We searched 10 sheets that contain zirconium for one with a band gap of 1.11 eV, within 0.05 eV. Each candidate was calculated in turn with PBE+D3(BJ) in the unnamed plane-wave code.

The table below lists the mean nearest-neighbour distance of each candidate from earlier calculations.

| candidate | form | mean nearest-neighbour distance (Å) |
|---|---|---|
| Zr2TeSeS2 | single layer | 2.631 |
| ZrHfSn2S8 | 2 layers | 2.542 |
| ZrHf2Te2S4 | 2 layers | 2.611 |
| ZrHf2S6 | single layer | 2.546 |
| ZrHfSnSe6 | 3 layers | 2.685 |
| Zr3HfS8 | 2 layers | 2.549 |
| ZrSnS4 | single layer | 2.561 |
| Zr2TiSnN4Cl4 | 2 layers | 2.202 |
| ZrTiTeSe3 | 3 layers | 2.620 |
| ZrTiSnSe6 | single layer | 2.606 |

Earlier results for sheets that contain zirconium show that those with a larger mean nearest-neighbour distance mostly have a smaller band gap. We used this to guide the choice. We began with Zr2TiSnN4Cl4, which gives 1.35 eV. The value is too high. The next candidate, ZrHfSn2S8, has a larger mean nearest-neighbour distance of 2.542 Å and gives 1.23 eV. To lower the result, we chose Zr3HfS8, whose mean nearest-neighbour distance is larger (2.549 Å). This gives 1.01 eV. The result falls short of the target. ZrHf2S6, with its smaller mean nearest-neighbour distance of 2.546 Å, gives 1.14 eV. It is therefore the crystal we were looking for. The search took four runs.